### Search over the biaxial strain in the (100) plane for a specified strain normal to the plane in Ta2O5 (Pmmn)

For Ta2O5 (Pmmn), we look for the biaxial strain in the (100) plane giving a strain normal to the plane of 0.79 %, accepting results within 0.10 %. The calculations use PET-MAD-S 1.6 in UPET. No intermediate settings are available, as runs are limited to -2, -1, +1 and +2 %.

A first calculation at -2 % returns 1.48 %.
At this point the result is too high. It is known that a crystal that is stretched in a plane usually gets thinner across it, so the search moves to +1 %, obtaining -0.71 %.
A linear estimate from the last two results puts the target at roughly -1.1 %, so the next run is at -1 %. It gives 0.80 %.
That is within the tolerance of the target value, and no further runs are needed.